The question addressed here is which of 14 crystals of space group Cmmm has a density of 7.12 g/cm³, within 0.30 g/cm³. The density is calculated with PBE in VASP 6.6.1, one candidate at a time. For all candidates, the mean atomic mass is available beforehand. The values are as follows.

```
candidate	mean atomic mass (u)
Lu	174.97
WSi2C3	46.01
Au2PtSe4	129.27
NaScTe2	80.79
AlCu3	54.41
GaIn2As3	87.35
Ga2PN	46.11
TbW2Si3	101.81
TaC3	54.25
CrGaO4	30.95
LiSc3	35.45
BaHf2O4	79.76
Al3InN4	31.47
Mg3Sn2N2	48.34
```

The choice is guided by earlier results for crystals of space group Cmmm, in which those with a higher mean atomic mass mostly also have a higher density.

The first crystal calculated is Lu, with the result 9.42 g/cm³.

With the value too high, Au2PtSe4 is chosen next for its lower mean atomic mass of 129.27 u. Its result is 9.13 g/cm³.

The result lies above the target. Moving to a lower mean atomic mass, the next candidate is TbW2Si3, at 101.81 u, and it gives 9.90 g/cm³.

For TbW2Si3, the result deviates further from the target, which the rule of thumb does not predict. Factors other than the mean atomic mass evidently contribute, and the search continues. Since the value is too high, a candidate with a lower mean atomic mass follows, namely AlCu3 with 54.41 u. The calculation gives 7.13 g/cm³.

The search is complete, since this crystal meets the target, 7.12 g/cm³.